# Memo: band gap requirement and candidate selection among crystals of three elements

This memo reports a search among 9 crystals of three elements for one with a band gap of 0.50 eV, to within 0.06 eV. Candidates are calculated one after another with LDA using GPAW 26.7.0. All geometries come from an earlier relaxation with PBE.

The mean atomic mass of every candidate is already known and is listed below.

| candidate | structure | mean atomic mass (u) |
|---|---|---|
| GeSnO4 | P-42_1m | 42.56 |
| PdIrSi2 | Pmn2_1 | 88.70 |
| Fe2CoPt | P2/m | 91.43 |
| ZnGeN2 | P2_1/c | 41.51 |
| CoAuSi2 | Pmn2_1 | 78.02 |
| SiGeO4 | I-4 | 27.45 |
| TaNb3N4 | Pmm2 | 64.46 |
| TiWO5 | Pmm2 | 44.53 |
| Pb5Te4Se | C2/m | 162.54 |

Guided by earlier results for crystals of three elements, where a higher mean atomic mass mostly came with a smaller band gap, the search picks candidates accordingly. First up is ZnGeN2, at 1.51 eV. With the result too high, the search moves to TaNb3N4, whose mean atomic mass is 64.46 u, a higher value. It yields 0.37 eV. Too low. Moving to a lower mean atomic mass, the next candidate is TiWO5 (44.53 u), which gives 0.22 eV. Contrary to the trend, TiWO5 moves the result away from the target. The search proceeds with mean atomic mass as a rough guide only. Since the result falls short, GeSnO4 is chosen for its lower mean atomic mass of 42.56 u. Result: 0.54 eV. Since this crystal fits, the search stops after four runs.